Sought is a crystal among 12 crystals that contain oxygen whose effective electron mass is 0.227 mₑ (within 0.030 mₑ). Candidates are calculated one after the other with BEEF-vdW, using VASP. The minimum direct gap of each candidate, known from earlier calculations, is listed in the table below.

```
candidate          structure  minimum direct gap (eV)
CO2                     Pbcn                      6.4
Ca2NbAlO6              Fm-3m                      3.0
ScAuO2                  R-3m                      2.2
Lu2TaN3O                Immm                      0.4
ZrHfGe2O8                I-4                      4.1
Sr2SiO4               I4/mmm                      4.7
LuNbO4                I4_1/a                      3.8
YGaO3       cubic perovskite                      3.5
LuSbO4                I4_1/a                      2.2
Sr2Sb2S3O2              C2/m                      1.3
Y2TaN3O                 Immm                      0.4
CaBiAsO6                P312                      1.7
```

For crystals that contain oxygen, earlier results indicate that the effective electron mass is mostly larger when the minimum direct gap is larger. This trend was applied when selecting candidates.

The search is started with LuNbO4. Its effective electron mass is found to be 2.175 mₑ.

The value lies above the target, and a candidate with a smaller minimum direct gap is taken: Lu2TaN3O (0.4 eV), which gives 0.236 mₑ.

The target of 0.227 mₑ is met within the tolerance, so this crystal is the one that was looked for.